Target: a Young's modulus of 219.43 GPa for TiNiGe (half-Heusler), tolerance 0.50 GPa. Variable: share of Ti replaced by Zr. Calculations: PBEsol in the unnamed code. The set of permitted settings is 0, 25, 50, 75 and 100 %. Runs outside this set are not possible.

Run 1 at 50 %: 221.68 GPa.

Since the result exceeds the target and a single point gives no direction, a probe at 0 % follows. It returns 230.04 GPa.

From a straight line through the two latest results, the target falls at roughly 63 %. The closest available setting is 75 %. It yields 219.32 GPa.

The result meets the target of 219.43 GPa within tolerance. The search ends after three runs.